I want to find the thickness of a film with (001) faces at which HfPdSi (Pnma) has a mean nearest-neighbour distance of 2.5451 Å, to within 0.0006 Å. The runs use SevenNet-l3i5+D3(BJ) in SevenNet 0.13.0. Runs are possible only at the following settings: 3.8, 7.5, 11.3 and 15 Å.

Starting at 3.8 Å, the calculation gives 2.5203 Å. The starting point was the extreme setting, and the value it produced was too low. Because no setting lies further out, the remaining candidates are all on one side. Running 7.5 Å gives 2.5423 Å. The last step went the right way but not far enough, so the next run is at 11.3 Å. It gives 2.5451 Å. With 2.5451 Å at 11.3 Å, the target of 2.5451 Å is met. The search used three runs.

For reference, here are all of these runs in the order they were carried out.

```
thickness (Å)  mean nearest-neighbour distance (Å)
3.8                                         2.5203
7.5                                         2.5423
11.3                                        2.5451
```